A survey of films that contain indium for a chosen surface energy

We search among 16 films that contain indium for one whose surface energy equals 1.44 J/m² to within 0.05 J/m². Each candidate is calculated in turn, using MACE-MPA-0 in MACE. Each candidate's mean nearest-neighbour distance is available from earlier calculations, and the table that follows sets these values side by side.

| candidate | crystal structure | film | mean nearest-neighbour distance (Å) |
|---|---|---|---|
| Ga5InP6(010) | Cm | 11.7 Å | 2.38 |
| GaInN2(110) | I-42d | 6.8 Å | 1.96 |
| InBPN(11-20) | P3m1 | 6.8 Å | 1.75 |
| InAu3Sb2(110) | I4/mmm | 11.2 Å | 2.81 |
| Al4InSbAs4(010) | Imm2 | 6.2 Å | 2.50 |
| AlIn2SbAs2(11-20) | P3m1 | 4.3 Å | 2.56 |
| In3Sb2As(11-20) | P3m1 | 4.5 Å | 2.73 |
| ScInCu2O4(11-20) | P-3m1 | 8.3 Å | 1.91 |
| AlIn5N6(10-10) | P31m | 5.3 Å | 2.04 |
| ScInO3(001) | C2/m | 19.7 Å | 2.09 |
| GaIn2SbAs2(100) | Imm2 | 4.3 Å | 2.56 |
| AlInTeC(11-20) | R3m | 5.3 Å | 2.25 |
| ZnIn2Se4(101) | I-42m | 10.5 Å | 2.51 |
| Al2GaInN4(11-20) | P3m1 | 6.5 Å | 1.89 |
| InSn2(100) | P2_1 | 8.9 Å | 3.12 |
| InS(010) | Pnnm | 5.3 Å | 2.69 |

The choice of candidates is guided by what earlier results show for films that contain indium, namely that those with a larger mean nearest-neighbour distance mostly have a lower surface energy. We start with Ga5InP6(010), for which the calculation gives 0.68 J/m². That result is too low, so a crystal with a smaller mean nearest-neighbour distance comes next: Al2GaInN4(11-20), whose mean nearest-neighbour distance is 1.89 Å. It gives 1.47 J/m². Because this result meets the target of 1.44 J/m² within the tolerance, this crystal is the one the search was after.